**Which share of Ti replaced by Zr gives TiCoSb (half-Heusler) the density we want**

So for TiCoSb (half-Heusler), we're looking for the share of Ti replaced by Zr where the density comes out at 7.943 g/cm³, within 0.030 g/cm³. The runs are r2SCAN, done in VASP 6.6.1. Runs are possible at 0, 25, 50, 75 and 100 %. That's the full list.

Let's begin at 100 %. We get 8.094 g/cm³.

The first run used the extreme setting. Its value came out too high. That leaves one direction. We try 50 % and get 7.824 g/cm³.

Draw a straight line through the last two runs. It hits the target at about 72 %. The nearest setting we can use is 75 %. There we get 7.958 g/cm³.

That is within the tolerance. We stop here.